**In search of the right strain along [001] under uniaxial stress: the mean nearest-neighbour distance of TiSi (Cmmm)**

At which strain along [001] under uniaxial stress does the mean nearest-neighbour distance of TiSi (Cmmm) reach 2.6048 Å, within 0.0010 Å? Calculations with PBEsol in VASP are used to answer this question. Within this study, a crystal can be computed at -3, -2, -1 and 0 % only.

The first run, at 0 %, gives 2.6231 Å. It is well established that stretching a crystal usually moves its atoms apart. As the current result was too high, the setting -2 % was the sensible next choice, and it returned 2.6052 Å. That is close enough to the target of 2.6048 Å, so the search stops after two runs.